Among 12 crystals of space group P4/mmm, which has a density of 1.32 g/cm³, within 0.10 g/cm³? We calculate the density for one candidate after another with PBEsol in VASP 6.6.1. The candidates and their known mean atomic masses:

```
candidate  mean atomic mass (u)
HfNbSi2                   81.89
BaSnSO2                   64.02
Lu2ScAlO6                 51.79
DyIn5Rh                  119.93
Ti2Ru3Mo                  82.48
ReTcO6                    47.40
ZrAg                      99.55
NaCa                      31.53
HfTiH4                    38.40
ZrVSe4                    76.34
BeFeCo2                   45.68
Mn5CdS                    59.88
```

Earlier results for crystals of space group P4/mmm show that those with a higher mean atomic mass mostly have a higher density. This guides the choice of the next candidate.

The first candidate is DyIn5Rh. Its density comes out as 8.96 g/cm³. This result is too high. A crystal with a lower mean atomic mass is tried next. That is NaCa, with a mean atomic mass of 31.53 u. It gives 1.37 g/cm³. Since this agrees with the target 1.32 g/cm³, the crystal sought has been found.